The question addressed is which strain along [100] under uniaxial stress gives Zr2VRu3Si3 (Amm2) a density of 7.501 g/cm³ to within 0.005 g/cm³. The answer comes from a series of PET-OMat-S calculations in UPET. Runs are possible only at the following settings: -4.5, -3, -1.5 and 0 %.

The initial run is made at −3 % and returns 7.566 g/cm³. The latest result is too high. The next setting is taken from the side indicated by the fact that stretching a crystal usually lowers its density, so the search proceeds to −1.5 %, where the value is 7.535 g/cm³. A linear estimate based on the last two runs gives about +0.1 %, and the run at the nearest available setting, 0 %, results in 7.500 g/cm³. The result is within the tolerance, so the workflow accepts it and stops the search.